This search looks for the biaxial strain in the (001) plane that gives VRuO4 (Cmmm) a volume per atom of 9.978 Å³, within 0.020 Å³. All runs use PBEsol in SIESTA. The choice is limited to -1, 0, +1 and +2 %. Runs at other settings are not possible.

At +1 %, the first calculation gives 10.019 Å³. Current value: too high. Since stretching a crystal usually gives it more volume, the search moves toward 0 %. The run at 0 % gives 9.917 Å³. The target of 9.978 Å³ is not met by any setting. It lies between the results for 0 % and +1 %. Both miss the tolerance. +1 % gives the closest value, 10.019 Å³. Interpolation suggests about +0.6 %.